**Finding the biaxial strain in the (10-10) plane at which TaWMo3P5 (P3m1) reaches a target volume per atom**

Which biaxial strain in the (10-10) plane gives TaWMo3P5 (P3m1) a volume per atom of 14.42 Å³? We accept results within 0.02 Å³. The calculations use UPET 0.3.1 with PET-MAD-S 1.6. Only a fixed set of settings can be used. These are -2.4, -1.6, -0.8 and 0 %.

At -0.8 %, the first run gives 14.55 Å³. The last run gives a value that is too high. The next setting follows from the fact that stretching a crystal usually gives it more volume. It is -2.4 %, and it gives 14.26 Å³. Fit a straight line to the last two points. It predicts the target at about -1.52 %. So we try -1.6 %, which gives 14.41 Å³. The result lies within the tolerance of the target value. We stop.